Finding the share of Zn replaced by Be that gives ZnSe (zinc blende) the right mean nearest-neighbour distance

Calculations with r2SCAN in VASP 6.6.1 are used to track down the share of Zn replaced by Be at which the mean nearest-neighbour distance of ZnSe (zinc blende) comes to 2.2750 Å, allowing a margin of 0.0100 Å. Because runs can only be performed at 0, 25, 50, 75 and 100 %, the question comes down to choosing among these settings.

Starting at 0 %, the calculation returns 2.4508 Å. The search began at the edge of the range, where the result turned out too high. That narrowed the options to settings on one side only, and the following run, with 25 %, gives 2.3375 Å. Fitting a straight line to the last two points puts the target near 39 %. At 50 %, the nearest setting available, the result is 2.3096 Å. On a linear estimate, the target lies at about 81 %. The nearest setting that can be used is 75 %, and it gives 2.2771 Å. This is within the tolerance of the target value, so no further runs are needed.